We have been working through 12 crystals that contain aluminium to find one with a band gap of 1.887 eV, within 0.200 eV, by calculating the band gap of each candidate in turn with PBEsol0 in VASP. Before these calculations, the crystal structures had been relaxed with PBEsol.

For each candidate we already had the mean atomic mass, as shown in the following table.

| candidate | structure | mean atomic mass (u) |
|---|---|---|
| NaLiAlCoO4 | Cm | 22.48 |
| LaAlO3 | R-3c | 42.78 |
| AlGa2InO6 | R3 | 37.72 |
| LiAlCl4 | P-42c | 29.29 |
| Al2GaIn3Sb6 | P3m1 | 99.89 |
| AlGaP2S8 | C2 | 34.59 |
| Al2GaIn3Sb6 | P-4m2 | 99.89 |
| AlIn2BP4 | Cm | 48.92 |
| AlInP2 | R3m | 50.94 |
| Al3GaAsP3 | Amm2 | 39.81 |
| YScAlN3 | Imm2 | 33.81 |
| Al3GaSb4 | P-43m | 79.71 |

Within crystals that contain aluminium, earlier results show the mean atomic mass and the band gap moving in opposite directions for the most part, with a higher mean atomic mass mostly meaning a smaller band gap, and this informed the order of the search. For LiAlCl4, the first candidate, the band gap turned out to be 7.621 eV. The result was too high. We therefore chose a candidate with a higher mean atomic mass, Al2GaIn3Sb6 (P3m1) with 99.89 u, and obtained 1.141 eV. This is too low, so we turned next to a crystal with a lower mean atomic mass, namely AlInP2, whose mean atomic mass is 50.94 u. It gave 2.656 eV. Drawing a straight line through the two most recent results points to a mean atomic mass of roughly 75.79 u. Among the candidates left, Al3GaSb4 lies closest, at 79.71 u, and its calculation returned 1.871 eV. This is the crystal that was sought, so the search ended here after four runs.